## Tuning the density of TaPtS4 (P2/m) by pressure

The aim was to find the pressure at which the density of TaPtS4 (P2/m) came to 7.779 g/cm³, within 0.020 g/cm³. The runs used PBE+D3(BJ) in VASP 6.6.1. Only a fixed set of settings was available for the simulations: 0, 1, 2 and 3 GPa.

The first run, at 0 GPa, gave 7.308 g/cm³.

The value so far was too low. Since pressure raises the density, the next run used 2 GPa, which gave 7.642 g/cm³.

Fitting a straight line to the last two runs gave an estimate of about 2.8 GPa. The closest available setting was 3 GPa, and it yielded 7.778 g/cm³.

The value was within the tolerance of the target, which ended the search after three runs.